**Which of the films that contain cadmium has the wanted electron affinity**

Which of 11 films that contain cadmium has an electron affinity of 4.9 eV, within 0.1 eV? The electron affinity is calculated for one candidate at a time, with r2SCAN in VASP. The following table gives the band gap of each candidate. All values come from earlier calculations.

| candidate | crystal structure | film | band gap (eV) |
|---|---|---|---|
| MgCdS2(11-20) | R-3m | 15.2 Å | 1.33 |
| Cd2Hg2Te3Se(11-20) | R3m | 4.6 Å | 1.81 |
| Cd3TeSe2(10-10) | P6_3mc | 7.6 Å | 1.46 |
| ZnCd2Te3(100) | Imm2 | 8.9 Å | 1.97 |
| ZnCdHgTe3(010) | Imm2 | 6.7 Å | 1.50 |
| ZnCdTe2(010) | Cm | 8.8 Å | 2.04 |
| CdO(001) | P4_2/mnm | 5.4 Å | 0.71 |
| CdZnS2(11-20) | R3m | 5.9 Å | 2.46 |
| MgCdSe2(11-20) | R3m | 6.5 Å | 2.48 |
| CdSiSbN(11-20) | P3m1 | 3.9 Å | 1.84 |
| ZnCdSe2(11-20) | R3m | 6.2 Å | 2.08 |

Among films that contain cadmium, a larger band gap mostly goes with a smaller electron affinity. This is known from earlier results. The search uses it to pick candidates.

The first candidate is Cd3TeSe2(10-10). Its electron affinity comes out as 4.1 eV.

That is too low. Next comes a crystal with a smaller band gap: CdO(001), at 0.71 eV. It gives 4.9 eV.

This is the crystal that was looked for. The search ends here.